I wanted to find the pressure at which ReMoTe2S2 (P-6m2) has a density of 8.619 g/cm³ (tolerance 0.040 g/cm³), so I ran VASP 6.6.1 with PBE+D3(BJ) at several settings. Any run I do has to be at one of 0, 1.5, 3, 4.5 and 6 GPa, as no other settings are possible.

Starting at 3 GPa, I got a value of 8.424 g/cm³. The last result was too low, and since pressure raises the density, 6 GPa was the sensible next setting. That run gave 8.758 g/cm³.

Following a straight line through the last two results, I expected the target near 4.8 GPa. So I tried 4.5 GPa, the nearest setting, and got 8.596 g/cm³. That falls within the tolerance, so I did not need further runs. It took three runs in all.